# Selecting among films with (100) faces by minimum direct gap

The task is to find which of 12 films with (100) faces has a minimum direct gap of 1.037 eV, within 0.100 eV. The minimum direct gap is computed with PBE in VASP 6.6.1, one candidate at a time.

For each candidate we already have the mean nearest-neighbour distance from previous calculations, as listed here:

| candidate | crystal structure | film | mean nearest-neighbour distance (Å) |
|---|---|---|---|
| AlB2N3(100) | I-4m2 | 5.4 Å | 1.505 |
| Al3Ga2As5(100) | Imm2 | 8.1 Å | 2.462 |
| SiGeO4(100) | P-42_1m | 4.4 Å | 1.681 |
| SrCdGeTe4(100) | – | 13 Å, Te at the surface | 2.783 |
| Al3InO6(100) | – | 12 Å, In at the surface | 1.815 |
| Na2HgO2(100) | I4/mmm | 6.9 Å | 2.078 |
| Al3PN2(100) | Imm2 | 8.4 Å | 1.944 |
| In3SbP2(100) | Imm2 | 8.7 Å | 2.609 |
| HfO2(100) | P4_2/mnm | 9.7 Å | 2.008 |
| Al3SbAs2(100) | I-4m2 | 4.2 Å | 2.461 |
| In3Sb2As(100) | I-4m2 | 4.6 Å | 2.738 |
| GaInO3(100) | C2/m | 6.5 Å | 1.937 |

Among films with (100) faces, a larger mean nearest-neighbour distance has mostly gone with a smaller minimum direct gap in earlier results, and this guides which candidate to try next.

We start with In3Sb2As(100). It gives 0.861 eV. To bring the value up toward the target, we try a smaller mean nearest-neighbour distance. Al3Ga2As5(100), at 2.462 Å, gives 1.167 eV. According to a straight line through the two most recent results, the target corresponds to a mean nearest-neighbour distance of about 2.579 Å. The candidate closest to this value is In3SbP2(100), with 2.609 Å, and it produces 1.042 eV. That result is within the tolerance, so this crystal is the one sought.